## Which of the crystals of space group Imma that contain tungsten has the wanted formation energy

Goal: among 9 crystals of space group Imma that contain tungsten, find one whose formation energy is -0.1702 eV/atom within 0.0200 eV/atom. Calculations use PBE in CP2K 2026.2, one crystal at a time.

Each candidate's mean atomic mass is given here:

| candidate | mean atomic mass (u) |
|---|---|
| HfTaW | 181.1 |
| HfVW | 137.8 |
| HfWC2 | 96.6 |
| W2Si3Ge | 87.4 |
| RuW | 142.5 |
| WSnS4 | 71.8 |
| TaW | 182.4 |
| WMo | 139.9 |
| HfCrW | 138.1 |

Earlier results show a trend for crystals of space group Imma that contain tungsten. A higher mean atomic mass usually comes with a higher formation energy. We choose candidates with this in mind.

1. We calculate HfCrW first and get -0.1230 eV/atom.
2. The value is above the target. We move to a lower mean atomic mass and try HfVW (137.8 u), which gives -0.1476 eV/atom.
3. Above target. HfWC2 has a lower mean atomic mass, 96.6 u, and gives -0.5161 eV/atom.

The search ends without a match. The results so far and the search rule point to a mean atomic mass between 96.6 u and 137.8 u. No untried candidate lies in that range. The closest result was for HfVW, at -0.1476 eV/atom.